### Targeting a specified density in W2C (P-3m1) through control of pressure

At what pressure does W2C (P-3m1) attain a density of 16.82 g/cm³, to within 0.02 g/cm³? Calculations with r2SCAN+rVV10 in the unnamed plane-wave code are used to answer this. Within this study, a crystal can be evaluated at -2, -1, 0, 3 and 7 GPa only.

The search begins at 0 GPa, where the result is 16.93 g/cm³. The result up to this point is too high. Given that pressure raises the density, the setting −1 GPa is examined next. It gives 16.88 g/cm³. According to a linear estimate based on the last two runs, the target should be met at about −2.2 GPa. At −2 GPa, the nearest setting that can be used, the result is 16.83 g/cm³. This value satisfies the tolerance, and the search therefore ends.